# Target effective electron mass within a group of crystals of space group Cmmm

Search over 9 crystals of space group Cmmm for an effective electron mass of 0.42 mₑ, within 0.02 mₑ. Method: PBE. Program: CP2K 2026.2. One candidate per run.

Known band gap, taken from earlier calculations, per candidate:

```
candidate,band gap (eV)
Ba3HfSn2O9,1.728
YScAl2N4,0.831
TiGe2SnO8,1.447
InPO4,0.472
HfGe2SnO8,1.267
ZrGe2SnO8,1.246
CaCdF4,4.438
Lu2YAl3O9,3.008
Cd2SnF6,2.216
```

Earlier results for crystals of space group Cmmm show that a larger band gap mostly goes with a larger effective electron mass. This guides the choice.

Run 1 is ZrGe2SnO8. Its effective electron mass comes out as 0.26 mₑ. Too low. Next is a crystal with a larger band gap, Cd2SnF6 at 2.216 eV. Result: 0.63 mₑ. A straight line through the last two points meets the target near a band gap of 1.665 eV. Among those left, Ba3HfSn2O9 is nearest with 1.728 eV. Its result is 0.27 mₑ. Status: no match. Expected band gap range: 1.728 eV to 2.216 eV, from the results so far and the search rule. Untried candidates in this range: none. Closest result: Ba3HfSn2O9, with 0.27 mₑ.